For Si2Ge3 (R-3m), the biaxial strain in the (0001) plane is varied until the volume per atom equals 22.509 Å³ within 0.090 Å³. All runs use r2SCAN in VASP. The available settings are limited to -2.4, -1.2, 0, +1.2 and +2.4 %.

At 0 %, the first result is 21.696 Å³.

The value so far is too low. Since stretching a crystal usually gives it more volume, +2.4 % was run next. It gave 22.568 Å³.

This result lies within the tolerance, so no further runs are needed. Total: two runs.

For exactly 22.509 Å³, interpolation gives about +2.24 %.